### Screening films with (010) faces that contain oxygen by ionisation energy

To find which of 13 films with (010) faces that contain oxygen has an ionisation energy of 8.257 eV, within 0.090 eV, we run HSE06@PBE calculations in GPAW on one candidate at a time. The structures used here come from an earlier relaxation with PBE, a different method. We start from the band gap values of the candidates, which come from earlier calculations:

| candidate | crystal structure | film | band gap (eV) |
|---|---|---|---|
| SiO2(010) | Cc | 13.2 Å | 3.500 |
| Mg2ZnO3(010) | C2/m | 4.5 Å | 2.485 |
| Mg2ZnCdO4(010) | Amm2 | 16.0 Å | 2.518 |
| Na2ZnGeO4(010) | C2/m | 4.5 Å | 2.499 |
| Cd2SnO4(010) | Pbam | 15.2 Å | 1.734 |
| HfSiO4(010) | Cmmm | 6.6 Å | 3.970 |
| NaNO2(010) | Imm2 | 5.5 Å | 4.539 |
| Al2O3(010) | Pnnm | 14.6 Å | 4.942 |
| TaNbO5(010) | P2_1/m | 5.8 Å | 4.302 |
| TeO2(010) | P2_12_12_1 | 5.1 Å | 4.467 |
| Ga2SiGeO7(010) | Cm | 4.1 Å | 2.126 |
| MgZnO2(010) | Cm | 5.0 Å | 3.789 |
| MgZn2CdO4(010) | Cm | 5.1 Å | 3.028 |

For films with (010) faces that contain oxygen, earlier results suggest that the ionisation energy is mostly higher when the band gap is larger. We let this guide the search.

1. Candidate one is TaNbO5(010), and its ionisation energy is 7.437 eV.
2. Too low. We pick a crystal with a larger band gap, NaNO2(010) (4.539 eV), and get 7.656 eV.
3. That is too low, so the next crystal should have a larger band gap: Al2O3(010), with 4.942 eV. It gives 8.813 eV.

The search ends here without a match. From the results so far and the search rule, the crystal we want should have a band gap between 4.539 eV and 4.942 eV, but none of the untried candidates falls in that range. The closest result was that of Al2O3(010), at 8.813 eV.